Which of 14 films with (11-20) faces has a surface energy of 0.44 J/m², within 0.08 J/m²? The surface energy is calculated with PBEsol in the unnamed code, one candidate at a time.

Earlier calculations provide the mean nearest-neighbour distance for all candidates, as shown here.

```
candidate         crystal structure    film  mean nearest-neighbour distance (Å)
Cd2TeSe(11-20)                 P3m1   6.7 Å                               2.6346
Ti2CN(11-20)                   R-3m   4.5 Å                               2.0680
Al3GaP2N2(11-20)               P3m1   8.7 Å                               2.0356
Sc3InN4(11-20)                 R-3m   6.4 Å                               2.0839
Si3Ge4C(11-20)                  R3m   9.4 Å                               2.2146
AlGa4As5(11-20)                 R3m   4.0 Å                               2.3944
Mg3N2(11-20)                   R-3c   8.1 Å                               2.0423
Zn5Te4Se(11-20)                 R3m   8.5 Å                               2.5285
CsCd4As3(11-20)                R-3m   9.0 Å                               2.7616
MgGeN2(11-20)                  P3m1   6.4 Å                               1.8488
ScAl2InN4(11-20)               P3m1   5.0 Å                               1.9149
CaRu2O6(11-20)                P-31m   5.2 Å                               1.8639
NaTaO3(11-20)                   R3c  11.0 Å                               1.9807
MgCN2(11-20)               P6_3/mmc   4.9 Å                               1.4358
```

Among films with (11-20) faces, a larger mean nearest-neighbour distance has mostly gone with a lower surface energy in earlier results. The choice of the next candidate relies on this, within films with (11-20) faces only. The search begins with MgGeN2(11-20), whose surface energy comes out at 1.21 J/m². The next candidate, Sc3InN4(11-20), has a larger mean nearest-neighbour distance of 2.0839 Å and gives 2.36 J/m². Contrary to the rule of thumb, Sc3InN4(11-20) moves the result away from the target, which shows that the mean nearest-neighbour distance is not the only factor. The search continues. The next candidate, CsCd4As3(11-20), has a larger mean nearest-neighbour distance of 2.7616 Å and gives 0.38 J/m². The value lies within the tolerance, so this crystal is the answer to the search.